Calculations with G0W0@HSE06 in VASP are used to identify the strain along [0001] under uniaxial stress that brings the band gap of TeSeO6 (R-3) to 3.133 eV, within 0.020 eV. Structural relaxation preceded these calculations and was performed with r2SCAN. The set of permitted settings comprises -1.2, 0, +1.2 and +2.4 % and nothing beyond these.

The first run, at 0 %, gives 3.265 eV. This value is too high, and a single run does not indicate in which direction to proceed. A second run is therefore made at +2.4 %, giving 3.013 eV. A straight line through the last two runs reaches the target at about +1.3 %. The nearest available setting is +1.2 %, which gives 3.145 eV. The value falls within the accepted tolerance, which brings the search to an end after three runs.